Which of 14 crystals that contain tellurium has a band gap of 2.9 eV, within 0.1 eV? We calculate the band gap with G0W0@PBE in VASP 6.6.1, one candidate at a time. The atomic positions and cell shapes were relaxed in advance, using PBE.

For every candidate, the mean atomic mass is known in advance and listed below.

```
candidate        structure  mean atomic mass (u)
Zn2TeSe                R3m                    84
MgZnHgTe3             P3m1                   112
Be2TeS               P-4m2                    44
SnTeO4                Cmmm                    52
La2BeP2Te            P-6m2                    79
LaTeCl                Pnma                   101
NaInTe2             I4/mcm                    98
Ge2Pb2TeSe3             Cm                   116
Bi2Sb2Te3Se3            Pm                   128
ScBiSb2Te3Se3           Pm                   112
MgTe              wurtzite                    76
BeTe           zinc blende                    68
WTeO6                  R-3                    51
BaTe             rock salt                   132
```

Among crystals that contain tellurium, a higher mean atomic mass usually goes with a smaller band gap, according to earlier results. This helps us decide which candidate to try next.

Our first calculation is for LaTeCl, with a result of 1.8 eV. That is too low, so next we take a crystal with a lower mean atomic mass: BeTe, whose mean atomic mass is 68 u. It gives 2.9 eV. That makes this crystal the one we wanted, and the search is done.